Identifying, among crystals of four elements, a crystal with a given band gap

To find which of 9 crystals of four elements reaches a band gap of 0.803 eV to within 0.060 eV, candidates were calculated in turn using PBEsol as implemented in VASP. The table below lists the candidates together with their formation energy, taken from earlier calculations.

| candidate | formation energy (eV/atom) |
|---|---|
| Ti2V2Si3Ge (Fmm2) | -0.46 |
| Y2GaBSb4 (Pm) | -0.30 |
| LaSc4InN6 (C2/m) | -1.50 |
| Ca2TaBiO6 (Pmm2) | -2.46 |
| InCuTeS (I2_12_12_1) | -0.32 |
| Sc2AsPO8 (I-4m2) | -2.67 |
| NaLaW2Se8 (I-4) | -0.54 |
| Al6Cu4IrRu (P2/m) | -0.27 |
| Mg3ZnTeSe3 (Imma) | -0.91 |

In earlier results for crystals of four elements, the band gap mostly falls as the formation energy rises, and this relation guided which candidate came next.

For Sc2AsPO8, the first crystal calculated, the band gap is 4.118 eV. The value being too high, the search turns to InCuTeS, which has a higher formation energy (-0.32 eV/atom). Its calculated value is 0.000 eV. A linear estimate from the two latest results places the target near a formation energy of -0.78 eV/atom. The nearest remaining crystal is Mg3ZnTeSe3 (-0.91 eV/atom), which yields 0.576 eV. This is too low, so a crystal with a lower formation energy is taken next: LaSc4InN6, with a formation energy of -1.50 eV/atom. It gives 0.836 eV. Its result meets the target of 0.803 eV within the tolerance, which identifies it as the crystal sought.